**Screening crystals of space group Pnma that contain oxygen by effective electron mass**

Among 9 crystals of space group Pnma that contain oxygen, I looked for one with an effective electron mass of 0.32 mₑ, within 0.02 mₑ. I calculated the effective electron mass with r2SCAN in the unnamed plane-wave code, one candidate at a time.

Earlier calculations give the band gap for all candidates. I list them below.

| candidate | band gap (eV) |
|---|---|
| NaMnPO4 | 2.97 |
| BiBrO | 3.13 |
| SnSeO5 | 0.50 |
| Cr2GeO4F2 | 2.39 |
| Ag3PO4 | 0.62 |
| Al2GeO4F2 | 5.23 |
| SrZnO2 | 2.78 |
| HfSO5 | 4.82 |
| Ag2HIO | 1.72 |

Among crystals of space group Pnma that contain oxygen, the earlier calculations mostly pair a larger band gap with a larger effective electron mass. I applied this rule only to crystals of space group Pnma that contain oxygen when choosing the next candidate. For the first candidate, Cr2GeO4F2, I obtained 1.43 mₑ. Since the result was too high, the next candidate needed a smaller band gap. I chose SnSeO5, with 0.50 eV, and got 0.31 mₑ. That matches the target of 0.32 mₑ within the tolerance, which makes this crystal the one sought. The search took two runs.